Target: a minimum direct gap of 1.18 eV ± 0.02 eV for Ge2SeS (Pmc2_1). Runs with LDA in PySCF vary the number of layers until the target is met. These calculations use structures relaxed earlier with rev-vdW-DF2. Runs are possible only at 1, 2, 3 and 4 layers.

Starting at 3 layers, the calculation returns 1.04 eV. The value is too low. To learn which way it moves, we run at 4 layers as well and obtain 0.91 eV. The result moves further from the target, so we switch to the other side and run at 1 layer. It yields 1.29 eV. With the target between the values at 1 layer and 3 layers, the next setting is 2 layers, between the two. It yields 1.19 eV. This meets the target of 1.18 eV within the tolerance, and the search stops.